This search looks for the pressure that brings the mean nearest-neighbour distance of SiPbP2 (R3m) to 2.336 Å (tolerance 0.001 Å). Calculations use rev-vdW-DF2 in Quantum ESPRESSO. The available settings are limited to 0, 1, 2 and 3 GPa, and the answer must be sought among these.

At 1 GPa the first run comes out at 2.350 Å. With the value too high and knowing that pressure usually brings the atoms closer together, we step over to 3 GPa. That run gives 2.336 Å. Close enough to 2.336 Å, so we're done.